# Searching crystals of space group Cm for a wanted band gap

We looked for a crystal with a band gap of 5.2 eV, give or take 0.2 eV, among 12 crystals of space group Cm. Candidates were calculated one by one with mBJ in VASP 6.6.1. All geometries were relaxed with r2SCAN first, and the values here were calculated on those. We already have the mean atomic mass for all candidates, as shown here:

\begin{tabular}{lr}
\hline
candidate & mean atomic mass (u) \\
\hline
Si5Ge5Sn2 & 61.75 \\
HfIn4Si2GeO14 & 45.03 \\
Sc2AlInO6 & 32.77 \\
B3SbAsP & 43.35 \\
In5As2P3 & 81.69 \\
AlIn3SbAsP2 & 78.76 \\
AlGa2InO6 & 37.72 \\
Y2AlIn3N6 & 52.77 \\
Lu2SiGeO7 & 51.15 \\
Ga3SbAsP & 72.80 \\
Si7Ge4Sn & 50.49 \\
Ge2Sb2Se5 & 87.07 \\
\hline
\end{tabular}

In earlier results for crystals of space group Cm, the ones with a higher mean atomic mass have mostly had a smaller band gap. We use this to pick the next candidate.

Starting with Ga3SbAsP, we get 1.2 eV.

The result is below the target, so the next candidate should have a lower mean atomic mass. B3SbAsP, with 43.35 u, comes out at 1.2 eV.

Too low. We move to a lower mean atomic mass and try Sc2AlInO6 (32.77 u), which gives 5.1 eV.

That matches the target of 5.2 eV, so the search ends here.